We want to find, among 11 films with (11-20) faces, one whose surface energy is 0.250 J/m² to within 0.040 J/m². Each candidate is calculated in turn with r2SCAN in VASP.

For each candidate the mean nearest-neighbour distance is already known from earlier calculations. These values are collected below.

| candidate | crystal structure | film | mean nearest-neighbour distance (Å) |
|---|---|---|---|
| ZnAlAsSe(11-20) | R3m | 4.0 Å | 2.378 |
| Pb3Se2S(11-20) | P-3m1 | 8.5 Å | 2.798 |
| Cu2AsCl(11-20) | P3m1 | 5.0 Å | 2.307 |
| CaAgAs(11-20) | P6_3/mmc | 8.8 Å | 2.694 |
| AlTlAsP(11-20) | P3m1 | 8.2 Å | 2.439 |
| TaNbC(11-20) | P3m1 | 6.2 Å | 2.110 |
| SrZrO2(11-20) | R3m | 3.6 Å | 2.186 |
| AlGeP(11-20) | P3m1 | 7.8 Å | 2.350 |
| Al2InPN2(11-20) | P3m1 | 5.2 Å | 1.962 |
| Ge3Sn2C(11-20) | P3m1 | 5.9 Å | 2.263 |
| Cs2O(11-20) | R-3m | 12.4 Å | 2.723 |

The choice is guided by a trend seen in earlier results for films with (11-20) faces: a larger mean nearest-neighbour distance mostly comes with a lower surface energy.

A first calculation for TaNbC(11-20) yields a surface energy of 3.517 J/m².

This is too high, so we turn to a crystal with a larger mean nearest-neighbour distance: Cs2O(11-20), with 2.723 Å. It gives 0.228 J/m².

This is the crystal that was sought, so the search ends here.